**Which of the films with (11-20) faces has the wanted electron affinity**

Which of 13 films with (11-20) faces has an electron affinity of 3.541 eV, within 0.050 eV? We calculate the electron affinity for one candidate at a time, using PBE in VASP. The band gap of each candidate has been calculated before. These results are collected below.

| candidate | crystal structure | film | band gap (eV) |
|---|---|---|---|
| Zn2SeS(11-20) | R3m | 5.9 Å | 2.1 |
| CuAuI2(11-20) | P3m1 | 4.4 Å | 1.7 |
| In2SbP(11-20) | – | 9 Å, Sb at the surface | 0.9 |
| ZnCdSeS(11-20) | P3m1 | 6.1 Å | 2.0 |
| GaIn2As3(11-20) | P3m1 | 10.7 Å | 0.7 |
| CdTe(11-20) | wurtzite | 11.6 Å | 1.4 |
| GaIn4Sb3As2(11-20) | R3m | 9.0 Å | 0.7 |
| AlGaO3(11-20) | R-3 | 7.4 Å | 2.2 |
| Ga2In2AsP3(11-20) | R3m | 10.2 Å | 1.0 |
| MgCdSeS(11-20) | P3m1 | 4.2 Å | 2.7 |
| HgZnTe2(11-20) | R3m | 4.5 Å | 1.6 |
| Cd2SeS(11-20) | R-3m | 7.9 Å | 0.3 |
| GaAlAs2(11-20) | R3m | 8.1 Å | 1.1 |

For films with (11-20) faces, earlier results suggest a pattern. Where the band gap is larger, the electron affinity is mostly smaller. We let this guide the search.

The first candidate is CdTe(11-20), which gives 3.969 eV. The value is above the target. We therefore choose Zn2SeS(11-20), which has a larger band gap of 2.1 eV, and obtain 3.705 eV. Drawing a straight line through the last two results, we expect the target near a band gap of 2.5 eV. The closest remaining candidate is MgCdSeS(11-20) at 2.7 eV, and it gives 3.538 eV. We are now within the tolerance, so this is the crystal the search was meant to find.